### A chosen minimum direct gap sought among crystals of two elements

Among 12 crystals of two elements, one with a minimum direct gap of 3.400 eV within 0.100 eV is sought. revPBE calculations in ABINIT 10.8.3, one candidate at a time. The structures used had been relaxed with PBEsol. Candidates and their known mean atomic mass:

<table>
<tr><th>candidate</th><th>structure</th><th>mean atomic mass (u)</th></tr>
<tr><td>SiC</td><td>R3m</td><td>20.0</td></tr>
<tr><td>Si2Ge</td><td>P3m1</td><td>42.9</td></tr>
<tr><td>Nb2O5</td><td>I4/mmm</td><td>38.0</td></tr>
<tr><td>TlBr</td><td>rock salt</td><td>142.1</td></tr>
<tr><td>Si3N4</td><td>Fd-3m</td><td>20.0</td></tr>
<tr><td>SnO2</td><td>rutile</td><td>50.2</td></tr>
<tr><td>TlF</td><td>rock salt</td><td>111.7</td></tr>
<tr><td>Nb2O5</td><td>P2/m</td><td>38.0</td></tr>
<tr><td>SiO2</td><td>rutile</td><td>20.0</td></tr>
<tr><td>SiC</td><td>zinc blende</td><td>20.0</td></tr>
<tr><td>ZrO2</td><td>fluorite</td><td>41.1</td></tr>
<tr><td>TiO2</td><td>Fd-3m</td><td>26.6</td></tr>
</table>

In earlier results for crystals of two elements, mean atomic masses and minimum direct gaps mostly move in opposite directions: a higher mean atomic mass usually means a smaller minimum direct gap. This guides the choice.

Starting with SiC (zinc blende): minimum direct gap 4.582 eV.

Above the target, so a higher mean atomic mass is tried next. SnO2, at 50.2 u, gives 0.978 eV.

Linear estimate: mean atomic mass of about 29.9 u. Closest remaining candidate TiO2 (26.6 u) gives 3.406 eV.

Close enough to 3.400 eV, so this is the crystal sought.